The goal is a crystal with a lattice parameter a of 3.1632 Å, within 0.0500 Å, from among 8 crystals of space group I4mm that contain germanium. Each candidate is computed separately using LDA in GPAW. The table gives the known mean atomic mass for every candidate.

```
candidate  mean atomic mass (u)
LaRhGe3                   91.94
MoSiGe                    65.55
SrPtGe3                  100.12
VSiGe                     50.55
LaFeGe3                   82.53
CsPtGe3                  109.18
WSiGe                     94.85
LaIrGe3                  109.80
```

For crystals of space group I4mm that contain germanium, earlier results indicate that the lattice parameter a is mostly larger where the mean atomic mass is higher. This serves as a guide.

1. For the first candidate, WSiGe, the calculated lattice parameter a is 3.2357 Å.
2. The value lies above the target. Next comes LaFeGe3, which has a lower mean atomic mass, namely 82.53 u, and gives 4.2687 Å.
3. The rule of thumb fails for LaFeGe3, whose result moved away from the target. The mean atomic mass is therefore only a partial guide, and the search continues. A value above the target calls for a lower mean atomic mass. The choice is VSiGe, whose mean atomic mass is 50.55 u, and its result is 3.1558 Å.

This is the crystal sought. The search ends after three runs.